Using PBE+D3(BJ) in VASP, we calculate the change in volume per atom of 11 point defects in crystals that contain sulfur, one at a time, until we find one at 0.8 % within 0.1 %.

For each candidate, the distance to the site's neighbours is already known from earlier calculations. The values are collected in the following table.

```
candidate    crystal structure                      defect  mean distance to neighbours (Å)
Pt2TeSe2S                 P3m1  Cl-doped, cell of 24 atoms                           2.6518
CuC2S2N2                   P-1                     12.5% B                           1.2842
Ti2Sn2SeS7                P3m1  Bi-doped, cell of 36 atoms                           2.6884
PtSn2Se2S4                P3m1  Bi-doped, cell of 36 atoms                           2.7534
TaWS4                    P-3m1  Nb-doped, cell of 36 atoms                           2.4514
ZrTiSe2S2                P-3m1                     12.5% P                           2.4333
Zr2Pt3Se8S2              P-3m1  Cl-doped, cell of 45 atoms                           2.7199
Hf3TeSe3S2                P3m1  As-doped, cell of 36 atoms                           2.6583
NbSeS                     P3m1                      25% In                           2.6608
NbW3S8                    Imm2                    12.5% Cl                           2.4772
W4Se5S3                   P3m1  Mo-doped, cell of 36 atoms                           2.5223
```

Earlier results show that, for point defects in crystals that contain sulfur, the change in volume per atom is mostly larger where the distance to the site's neighbours is larger. This is the rule we use to pick candidates. The search opens with CuC2S2N2 with 12.5% B, whose calculated change in volume per atom is -0.7 %. The value lies below the target, so we turn to ZrTiSe2S2 with 12.5% P, whose distance to the site's neighbours of 2.4333 Å is larger. It comes out at -1.5 %. Here the rule of thumb did not hold, since ZrTiSe2S2 with 12.5% P moved the result away from the target. The distance to the site's neighbours is only part of the picture, and the search continues. We are too low, which points to a crystal with a larger distance to the site's neighbours. With 2.7534 Å, Bi-doped PtSn2Se2S4 fits, and it gives 0.8 %. That makes this crystal the one we wanted, and the search is done.